We search 13 crystals of four elements for an effective hole mass of 1.28 mₑ, within 0.08 mₑ. Each candidate is calculated in turn with PW91 in SIESTA. Before these calculations, all structures had been relaxed with PBE.

Earlier calculations give the band gap for each candidate. These values are listed below.

| candidate | structure | band gap (eV) |
|---|---|---|
| SrSnBi2O6 | R32 | 0.7 |
| BaZrAl2O6 | R32 | 3.0 |
| NaScSn2O6 | I-42m | 1.3 |
| ScAlInN3 | P3m1 | 1.7 |
| Al3GaInN5 | R3m | 1.3 |
| Sr2ZrSnO6 | P4/m | 2.9 |
| Sr2TiSnO6 | P4/m | 2.2 |
| AlInCdO4 | R3m | 0.9 |
| Mn2ZnCdTe4 | R3m | 0.5 |
| Sr3Zr2HfO9 | P-3m1 | 3.3 |
| Ge2SnTe2Se | Cm | 0.3 |
| Na2TaNbO6 | C2/c | 3.8 |
| CaHfAl2O6 | Imm2 | 4.1 |

Earlier results for crystals of four elements show that those with a larger band gap mostly have a larger effective hole mass. This guides the choice.

First candidate: Mn2ZnCdTe4. Result: 0.20 mₑ. Too low. Next is ScAlInN3, whose band gap is larger at 1.7 eV. The result is 0.69 mₑ. From a straight line through the last two points, the target lies near a band gap of 3.1 eV. We take BaZrAl2O6, at 3.0 eV, and get 1.10 mₑ. Drawing a straight line through the last two results gives a band gap near 3.6 eV. Next is Na2TaNbO6, with 3.8 eV. It gives 2.36 mₑ. Linear estimate: a band gap of about 3.1 eV. Nearest candidate left: Sr3Zr2HfO9, with 3.3 eV. Result: 1.27 mₑ. That is within the tolerance, so this crystal is the one sought. The search took five runs.